At which uniaxial strain along z would the volume per atom of Mo (bcc) come to 15.27 Å³, within 0.03 Å³? We answered this with PBEsol runs in the unnamed plane-wave code. Only the settings -3, -2.5, -2, -1.5, -1, -0.5, 0, +0.5, +1, +1.5, +2.5 and +3 % were accessible to the calculations.

At 0 %, the first result was 15.33 Å³. Because stretching a crystal usually gives it more volume, and the value so far was too high, we moved to -3 %. It gave 14.87 Å³.

A straight line through the last two runs reached the target at about -0.39 %. The nearest available setting was -0.5 %, which gave 15.25 Å³. The value was within the tolerance, which ended the search.